A numerical search through films that contain zinc for a wanted band gap

I want to find, among 11 films that contain zinc, one with a band gap of 2.6 eV, within 0.1 eV. I compute the candidates one after another with PBEsol in VASP.

The table below lists the mean nearest-neighbour distance of each candidate, taken from earlier calculations.

| candidate | crystal structure | film | mean nearest-neighbour distance (Å) |
|---|---|---|---|
| MnZn(110) | CsCl type | 10.4 Å | 2.5432 |
| ZnGa2Au3(001) | – | 9 Å, Zn at the surface | 2.5675 |
| LaZnPd2(10-10) | P6_3/mmc | 3.8 Å | 2.5908 |
| Zn2Te3O8(001) | C2/c | 11.5 Å | 1.9137 |
| Zn3Cd2Se2S3(11-20) | R3m | 6.0 Å | 2.3389 |
| ScZnAlO4(11-20) | R3m | 6.5 Å | 1.8774 |
| MgZn2S3(11-20) | R3m | 5.8 Å | 2.2880 |
| LaZnSbO(100) | P4/nmm | 8.4 Å | 2.4440 |
| Mg2ZnNiSn2(11-20) | R3m | 6.5 Å | 2.5981 |
| MgZn2CdS4(11-20) | R3m | 5.9 Å | 2.3142 |
| MgZn2O3(010) | Imm2 | 9.7 Å | 1.9228 |

For films that contain zinc, earlier results show the mean nearest-neighbour distance and the band gap mostly moving in opposite directions: a larger mean nearest-neighbour distance, a smaller band gap. I choose the candidates with this in mind.

My first calculation is for LaZnPd2(10-10). It gives 0.0 eV. The last value is too low. I continue with MgZn2O3(010), whose mean nearest-neighbour distance of 1.9228 Å is smaller, and get 1.7 eV. Since the result falls short of the target, I choose ScZnAlO4(11-20), with a smaller mean nearest-neighbour distance of 1.8774 Å. It yields 2.6 eV. This crystal is the one I was looking for, so the search ends here.